I wanted to find out which of 11 crystals of space group Cm had a minimum optical phonon frequency of 113.21 cm⁻¹, within 3.00 cm⁻¹. The candidates were calculated one at a time with PET-OMat-S in UPET 0.3.1. For each candidate, the bulk modulus was known from earlier calculations. The values were as follows.

| candidate | bulk modulus (GPa) |
|---|---|
| Ga2In2SbP3 | 56 |
| GePb2C | 40 |
| AlGa6Sb7 | 46 |
| Ta2NbAsO10 | 134 |
| CoNi7SiGe7 | 140 |
| Ta2W2Mo | 242 |
| Li4SiGeSe6 | 29 |
| MgHg5S6 | 51 |
| MgNbVO6 | 91 |
| In2B3Sb3As2 | 52 |
| Zn5HgTe5S | 43 |

Earlier results for crystals of space group Cm showed that those with a higher bulk modulus mostly had a higher minimum optical phonon frequency, and this was used to guide the choice of candidates.

For the first candidate, AlGa6Sb7, the minimum optical phonon frequency was 49.41 cm⁻¹. This was too low, so a crystal with a higher bulk modulus was chosen next: Ta2NbAsO10, whose bulk modulus was 134 GPa. It gave 24.85 cm⁻¹. For Ta2NbAsO10, the result went the wrong way, against the rule of thumb. The bulk modulus was therefore not the whole story, and the search continued. To bring the value up, a candidate with a higher bulk modulus was needed. The choice was Ta2W2Mo, at 242 GPa, and its result was 115.14 cm⁻¹. This crystal was therefore the one sought, found after three runs.